Searching crystals of space group P6_3mc for a given bulk modulus

Let's find a crystal among 9 crystals of space group P6_3mc whose bulk modulus is 169 GPa, within 6 GPa. We run MACE with MACE-MPA-0 on one candidate at a time. The table below lists the mean nearest-neighbour distance for each candidate, taken from earlier calculations.

```
candidate   mean nearest-neighbour distance (Å)
AlInCO                                   2.0079
TiAlMoC                                  2.2585
SrIn2SbP                                 2.8644
CaIn2SbP                                 2.8250
Ti2Cr2AlN3                               2.1000
Zn2CuO3                                  1.9822
MgIn2SbP                                 2.7740
BaIn2SbP                                 2.9122
TiMoSiC                                  2.2197
```

Among crystals of space group P6_3mc, earlier results show that a larger mean nearest-neighbour distance mostly comes with a lower bulk modulus. This guides which candidate we try next.

1. Starting with SrIn2SbP, the bulk modulus is 39 GPa.
2. This is below the target. The next crystal is Ti2Cr2AlN3, whose mean nearest-neighbour distance of 2.1000 Å is smaller. It gives 191 GPa.
3. The linear estimate from the last two results is a mean nearest-neighbour distance of about 2.2106 Å. We take TiMoSiC (2.2197 Å), the closest one left, and get 166 GPa.

That settles it: this is the crystal we were looking for, found after three runs.